Let's find which of 10 crystals that contain strontium reaches a volume per atom of 18.6 Å³, within 0.3 Å³. The volume per atom of each candidate comes from MACE-MPA-0 in MACE, one at a time. The table gives the mean atomic mass for each candidate, which we have already.

```
candidate           mean atomic mass (u)
Sr2HgN2 (I4/mmm)                      81
SrBiNO2 (I4/mcm)                      69
SrPtSb3 (I4mm)                       130
SrZr2SnO6 (Amm2)                      48
Sr2NbAlO6 (P4/mmm)                    39
SrCaZrTiO6 (P4/n)                     36
SrNiCuAs2 (I-4m2)                     72
Ba3SrSn2O8 (Amm2)                     62
Sr2TaInO6 (P4/mmm)                    57
BaSrH4 (P4/mmm)                       38
```

So for crystals that contain strontium, the earlier results suggest a rule: when the mean atomic mass is higher, the volume per atom is mostly larger too. We use that to pick candidates. For the first run we take Sr2HgN2 and get 20.9 Å³. Since that's too high, we look for a lower mean atomic mass. For SrBiNO2 the mean atomic mass is 69 u, and the result is 15.5 Å³. The linear estimate says a mean atomic mass of about 76 u. The best match left is SrNiCuAs2, with 72 u, and it comes out at 18.5 Å³. This result falls within the tolerance, which makes this crystal the one being looked for.